**Identifying, among crystals that contain niobium, a crystal with the required density of states near the Fermi level**

There are 9 crystals that contain niobium to choose from, and the aim is a density of states near the Fermi level of 0.35 states/eV per atom, within 0.01 states/eV per atom. Each candidate's density of states near the Fermi level is computed separately at the PBE+rVV10L level in VASP 6.6.1. Structural relaxation had been carried out in advance with r2SCAN.

The mean atomic mass is already known for every candidate and is listed in the following table.

```
candidate           mean atomic mass (u)
NbWSi4 (Amm2)                       64.8
SrNb2SnO6 (P4/mmm)                  48.8
HfTaNbN3 (I4mm)                     82.4
Ti2NbCN2 (I4mm)                     38.1
NbAg (Pmma)                        100.4
LaNbAlPbO6 (F-43m)                  56.2
SrNb2PbO6 (P4/mmm)                  57.7
HfTiNbN3 (I4mm)                     60.2
HfNbVN3 (I4mm)                      60.7
```

Which candidate to try is decided with reference to crystals that contain niobium, for which earlier work shows that a higher mean atomic mass is mostly accompanied by a higher density of states near the Fermi level. For Ti2NbCN2, the first crystal calculated, the density of states near the Fermi level is 0.33 states/eV per atom. As the result falls short of the target, the next candidate should have a higher mean atomic mass. SrNb2SnO6, with 48.8 u, yields 0.35 states/eV per atom. SrNb2SnO6 meets the target with 0.35 states/eV per atom, after two runs.